This search looks for the strain along [001] under uniaxial stress at which the volume per atom of Ba2TiSnO6 (Fm-3m) equals 13.909 Å³ within 0.010 Å³. Each run is a MACE-MPA-0 calculation in MACE. The available settings are -2, -1, 0, +1 and +2 %. I cannot run the calculation at any other value.

At -2 %, the first calculation yields 13.640 Å³. The value so far is too low. Since stretching a crystal usually gives it more volume, I moved to 0 %, which gave 13.768 Å³. From the last two runs, a linear estimate gives roughly +2.2 %. I use +2 %, as close as the settings allow, and get 13.908 Å³. The value is within the tolerance, which completes the search in three runs.